Among 10 crystals that contain selenium, I'm looking for one whose density comes to 4.42 g/cm³, within 0.10 g/cm³. Method: HSE06 in the unnamed code, one candidate per run. The candidates, with their mean atomic mass, which is known already:

| candidate | structure | mean atomic mass (u) |
|---|---|---|
| ZnCu2SnSe3S | Cm | 72.52 |
| MgCdSe2 | P-3m1 | 73.66 |
| Zn6Se5S | C2/m | 68.27 |
| CdPb3Se4 | Pm-3m | 131.24 |
| Hg5Te2Se3 | R3m | 149.51 |
| AlAgSeS | I2_12_12_1 | 61.47 |
| Li2Ga2Se3S | C2 | 52.79 |
| MnCu3Se2S2 | Cmm2 | 58.45 |
| BaAgSeF | P4/nmm | 85.79 |
| PdPt3Se8 | R-3 | 110.29 |

For crystals that contain selenium, previous results show the density is mostly higher where the mean atomic mass is higher. We use this to pick the next candidate.

MgCdSe2 goes first and comes out at 5.58 g/cm³.

The result is above the target, so the next candidate should have a lower mean atomic mass. Li2Ga2Se3S has 52.79 u and comes out at 3.89 g/cm³.

A straight line through the last two results puts the target at a mean atomic mass of about 59.34 u. Among the remaining candidates, MnCu3Se2S2 comes nearest, at 58.45 u. It gives 4.44 g/cm³.

This result fits, so this crystal is the answer and the search ends.